The aim is to find the biaxial strain in the (001) plane at which Ga2FeTe4 (P-42m) has a volume per atom of 30.958 Å³, to within 0.030 Å³. The runs use MACE-MPA-0 in MACE 0.3.16. The available settings are -1, 0, +1 and +2 %, and no others.

At 0 %, the result is 31.241 Å³. We are too high at the moment. Since stretching a crystal usually gives it more volume, −1 % is the sensible next step. It comes out at 30.954 Å³. That matches 30.958 Å³ within the tolerance, so no more runs are needed. If exactly 30.958 Å³ is wanted, interpolation between runs points to about −0.99 %.